How to find the shear strain between [100] and [001] that gives MgCoNi2C (P4/mmm) a wanted mean nearest-neighbour distance

Here we search for the shear strain between [100] and [001] that gives MgCoNi2C (P4/mmm) a mean nearest-neighbour distance of 2.0199 Å, with a tolerance of 0.0008 Å, by running PBEsol calculations in Quantum ESPRESSO 7.5. Runs are available at 0, +1.5, +3 and +4.5 % and at no other settings.

We start at +4.5 % and get 2.0103 Å.

The value from the first run, made at the end of the range, is too low. The remaining settings all lie on one side, so +3 % comes next. It yields 2.0141 Å.

We are closer but not there yet. A run further on, at +1.5 %, gives 2.0180 Å.

The last step went the right way but not far enough, so we go further, to 0 %. This gives 2.0219 Å.

No setting reaches the target within the tolerance. The target of 2.0199 Å lies between the results for the neighbouring settings 0 % and +1.5 %, but neither result is close enough. The closest is +1.5 %, with 2.0180 Å. A straight line between the two results reaches the target at about +0.8 %.